**A target band gap among crystals that contain gallium**

Which of 12 crystals that contain gallium reaches a band gap of 1.277 eV, within 0.090 eV? We answer this with PBEsol in the unnamed code, calculating one candidate at a time. Each candidate already has a formation energy from earlier calculations. The table collects these values.

| candidate | structure | formation energy (eV/atom) |
|---|---|---|
| Ga2CuPSeS | C222_1 | -0.48 |
| ScGaN2 | Fd-3m | -1.07 |
| GaCu7 | Fm-3m | -0.06 |
| Al3GaCd4As4S4 | R3m | -0.55 |
| ScGa3O6 | Cm | -2.28 |
| AlGa3In2Sb4As2 | Cm | -0.11 |
| Sc2GaInO6 | P-6m2 | -2.61 |
| Ga2In2Bi2SbAs | R3m | 0.03 |
| Ga4SbAsP2 | R3m | -0.26 |
| Al2GaAsP2 | Cm | -0.47 |
| Al5GaIn2Sb4As4 | P1 | -0.05 |
| LaGaAu | P6_3/mmc | -0.78 |

For crystals that contain gallium, earlier results link a higher formation energy to a smaller band gap in most cases, and the choice of the next candidate follows this trend.

For Sc2GaInO6, the first candidate, the calculation yields 2.366 eV. Since the value is too high, we move to a higher formation energy and calculate ScGaN2 (-1.07 eV/atom), which yields 1.303 eV. This is the crystal the search looks for, so the search stops.